Objective: the pressure at which SrTiO3 (P4mm) has a density of 5.36 g/cm³, to within 0.03 g/cm³. Method: PBE+SOC as implemented in SIESTA. Calculations are available only at the following settings: 0, 5, 10, 15 and 20 GPa.

Starting at 20 GPa, the calculation returns 5.47 g/cm³. The current value is too high. Since pressure raises the density, the next run uses 10 GPa and gives 5.24 g/cm³.

A straight line through the last two runs reaches the target at about 15.2 GPa. The nearest available setting, 15 GPa, gives 5.36 g/cm³. This meets the target of 5.36 g/cm³ within tolerance, and the search stops.